The task: find, among 9 point defects in crystals that contain selenium, one with a change in volume per atom of 8.2 %, to within 0.1 %. Each candidate is calculated separately with PBE+D3(BJ) in CP2K 2026.2. Here is the distance to the site's neighbours for each candidate, taken from earlier calculations.

| candidate | crystal structure | defect | mean distance to neighbours (Å) |
|---|---|---|---|
| Cd2SeS | R3m | 25% Sb | 2.736 |
| Sn3SeS5 | P3m1 | Br-doped, cell of 36 atoms | 2.889 |
| GaInTeSe | R3m | 11.1% Si | 2.644 |
| Cd2TeSe | P3m1 | S-doped, cell of 36 atoms | 2.596 |
| ZnCd2Hg3Se6 | Cm | 16.7% Cl | 3.025 |
| HgCdSe2 | P3m1 | 25% In | 2.686 |
| Cd4Te3Se | R3m | Sb-doped, cell of 32 atoms | 2.776 |
| Zn6SeS5 | P3m1 | Al-doped, cell of 36 atoms | 2.293 |
| Zn6TeSeS4 | P3m1 | 4.17% Al | 2.356 |

Among point defects in crystals that contain selenium, earlier results link distance to the site's neighbours and change in volume per atom: those with a larger distance to the site's neighbours mostly have a larger change in volume per atom. This helps us pick.

First candidate: Sb-doped Cd4Te3Se. Result: 1.0 %.

Too low. We move to a larger distance to the site's neighbours and pick ZnCd2Hg3Se6 with 16.7% Cl, whose distance to the site's neighbours is 3.025 Å. This gives 8.2 %.

So the search ends with this crystal, close enough to 8.2 %.